### Data on ZrHf3O8 (P-42m): mean nearest-neighbour distance versus biaxial strain in the (001) plane

Calculations with PBEsol in VASP 6.6.1 were used to determine at which biaxial strain in the (001) plane the mean nearest-neighbour distance of ZrHf3O8 (P-42m) comes to 2.0210 Å, within 0.0020 Å. Runs are available at -3.6, -2.4, -1.2 and 0 % and at no other settings, which means the setting in question can only be one of these.

Starting at 0 %, the calculation gives 2.0567 Å. It is known that stretching a crystal usually moves its atoms apart. With the current value too high, this pointed the search toward -1.2 %, and the run there gave 2.0456 Å. A straight line through the last two runs reaches the target at about -3.9 %, so the nearest available setting, -3.6 %, is taken next and gives 2.0215 Å. The result is within the tolerance of the target, which concludes the search.